The volume per atom of BaSrZrTiO6 (Pmmm) is to be brought to 13.455 Å³, within 0.030 Å³, by a suitable choice of pressure. The calculations use PBE in VASP. Calculations can be run only at the settings 0, 2, 4, 6 and 8 GPa, so the answer has to be taken from among these values.

The search starts at 0 GPa, with a result of 13.765 Å³. Here the value is too high, and pressure lowers the volume per atom. This points to 2 GPa as the next setting, which yields 13.595 Å³. A straight line through the last two runs reaches the target at about 3.6 GPa. The nearest available setting is 4 GPa, which gives 13.437 Å³. Since this falls within the tolerance, the search is complete after three runs.

The runs described so far are gathered below, listed in the order in which they were performed.

```
pressure (GPa),volume per atom (Å³)
0,13.765
2,13.595
4,13.437
```